Finding a target minimum direct gap in crystals of space group Pm

This search covers 9 crystals of space group Pm. The target is a minimum direct gap of 0.61 eV, within 0.03 eV, and each candidate gets its own PBE+D3(BJ) run in VASP 6.6.1.

Earlier calculations provide the following values of mean nearest-neighbour distance for the candidates.

| candidate | mean nearest-neighbour distance (Å) |
|---|---|
| Ga8Te3Se3S2 | 2.4612 |
| Cd3HgSe4 | 2.6526 |
| In4Se3S | 2.6155 |
| Cd3HgS4 | 2.5404 |
| MgZn2Sn3O6 | 2.0329 |
| W4Se7S | 2.5031 |
| ZrHfSe2S2 | 2.5785 |
| PtSn3Se3S5 | 2.5419 |
| Cd3HgTe4 | 2.8240 |

Earlier results show a trend for crystals of space group Pm. A larger mean nearest-neighbour distance usually comes with a smaller minimum direct gap. We choose candidates with this in mind.

The first candidate is Cd3HgS4. Its minimum direct gap comes out as 0.70 eV.

This is too high, so we pick a crystal with a larger mean nearest-neighbour distance: In4Se3S, at 2.6155 Å. It gives 0.38 eV.

Fitting a straight line to the last two results points to about 2.5615 Å in mean nearest-neighbour distance. Among those left, ZrHfSe2S2 is nearest with 2.5785 Å. Its result is 0.62 eV.

This crystal fits, and the search is done after three runs.